### The strain along [110] under uniaxial stress that gives Cr4AlCuSe8 (F-43m) a chosen mean nearest-neighbour distance

The task is to find a strain along [110] under uniaxial stress for Cr4AlCuSe8 (F-43m). At that strain along [110] under uniaxial stress, the mean nearest-neighbour distance should be 2.4241 Å, within 0.0006 Å. Calculations with PBEsol in GPAW answer this. The settings at which a calculation may be performed are restricted to -2, -1, 0, +1 and +2 %.

A first calculation at +2 % gives 2.4265 Å. So far the result was too high. It is known that stretching a crystal usually moves its atoms apart. That pointed to 0 % as the next setting. The run gave 2.4219 Å. A linear estimate puts the target near +1.0 %. The nearest setting available is +1 %. There the result is 2.4242 Å. The target is met within the tolerance. That ends the search after three runs.